Calculations with PET-OMAD-S in UPET 0.3.1 were used to locate the biaxial strain in the (001) plane at which the strain normal to the plane of Cu3PS4 (Pm) came to -1.748 %, within 0.200 %. Only the settings -1.6, -0.8, +0.8 and +1.6 % were available for the calculations.

A first calculation was performed at -1.6 % and yielded 1.792 %.
The next step followed from the fact that a crystal that is stretched in a plane usually gets thinner across it. Given that the value so far was too high, -0.8 % was evaluated and produced 0.841 %.
A linear estimate from the last two runs placed the target near +1.38 %. The run at +1.6 %, the closest available setting, yielded -1.700 %.
With this value within the tolerance, the search ended.

The runs described above were made in the order shown below.

```
strain (%)  normal strain (%)
-1.6                    1.792
-0.8                    0.841
1.6                    -1.700
```